**Search for a specific effective electron mass among crystals of four elements**

Which of the 13 crystals of four elements has an effective electron mass within 0.05 mₑ of 0.75 mₑ? I calculated the candidates in turn with revTPSS, using VASP. Before these calculations, the structures were relaxed with a different method, PBE. For each candidate, the band gap from earlier calculations is as follows.

```
candidate     structure  band gap (eV)
La6LuYO12           R-3           3.90
RbZr2InO6         I-42m           1.71
BaSrTi2O6            Pm           2.23
NaBiCl2F2          P4mm           2.89
LuYSi2O7           C2/m           4.95
Sc2Sb2Te3Se3         Pm           0.40
La3Si2N3O4         Immm           0.92
AlGaBP3          C222_1           1.19
Al2GaBN4           P3m1           3.24
La2LuYO6           P3m1           3.54
SiGe2Sn3N8           Pm           0.87
KLaZr2O6          I-42m           3.75
Al2GaInSb4           P1           0.41
```

As a guide, earlier results for crystals of four elements suggest that a larger band gap usually goes with a larger effective electron mass, and candidates are chosen on that basis.

The first candidate is Sc2Sb2Te3Se3, with a calculated effective electron mass of 0.45 mₑ.

The value is too low. Moving to a larger band gap, the next candidate was La3Si2N3O4, with 0.92 eV, and it gave 0.46 mₑ.

Too low, so AlGaBP3 was next, as its band gap of 1.19 eV is larger. The result was 0.33 mₑ.

This result for AlGaBP3 runs against the expected trend, so the band gap cannot be relied on entirely. Since the result is below the target, I chose a crystal with a larger band gap, namely BaSrTi2O6 (2.23 eV), which gave 0.74 mₑ.

This crystal is therefore the one that was sought.